Minimum direct gap of AlGaO3 (Cm) as a function of pressure

At which pressure does the minimum direct gap of AlGaO3 (Cm) come to 3.75 eV, within 0.04 eV? I used PBE calculations in CP2K to find out. The answer has to come from runs at 0, 5, 10 and 20 GPa, as I cannot run at any other setting.

A first calculation at 0 GPa gives 3.02 eV. At the extreme setting used first, the result was too low. I therefore turned to the remaining side and ran 5 GPa, which gives 3.24 eV. Drawing a straight line through the last two points puts the target at about 16.6 GPa. At 20 GPa, the closest available setting, the result is 3.76 eV. That result lies close enough to the target of 3.75 eV, and the search stops after three runs.